For GaBi (zinc blende), we search for the biaxial strain in the (110) plane that yields a volume per atom of 33.5 Å³, allowing a deviation of 0.1 Å³. Each trial is a calculation with PBE in GPAW. The calculations, however, can only be carried out at -3, -2, -1 and 0 %, and at no other settings.

The first run, at -2 %, gives 32.6 Å³.

The result up to this point is too low. It is known that stretching a crystal usually gives it more volume, so the setting has to be shifted accordingly, and with 0 % the calculation gives 33.4 Å³. This meets the target of 33.5 Å³ within the tolerance, and so the search is finished.